# Finding a wanted mean nearest-neighbour distance among crystals of space group I4/mmm that contain silicon

Among 14 crystals of space group I4/mmm that contain silicon, I look for one with a mean nearest-neighbour distance of 2.65 Å, allowing 0.01 Å either way. Each candidate is calculated separately with PBEsol in VASP 6.6.1. For every candidate I already know the mean atomic mass, as the following table shows.

```
candidate   mean atomic mass (u)
Si3Sn                       50.7
LaPt2Si2                   117.0
CeCu2Si2                    64.7
LaOs2Si2                   115.1
Co2NiPtSi8                  49.7
Ti2NiSi6                    35.9
Fe2Si                       46.6
NdPd2Si2                    82.7
SrAu2Si2                   107.5
ScCo2Si2                    43.8
BaZn2Si2                    64.9
ZrMo2Si2                    67.9
CeAu2Si2                   118.0
CeAg2Si2                    82.4
```

For crystals of space group I4/mmm that contain silicon, earlier results suggest that the mean nearest-neighbour distance is mostly larger where the mean atomic mass is higher. I let this guide the search.

My first calculation is for CeAg2Si2, and it gives 2.58 Å.

Since the value is too low, I choose a crystal with a higher mean atomic mass, namely SrAu2Si2 at 107.5 u. Its result is 2.64 Å.

This crystal meets the requirement, so no further candidates need to be checked.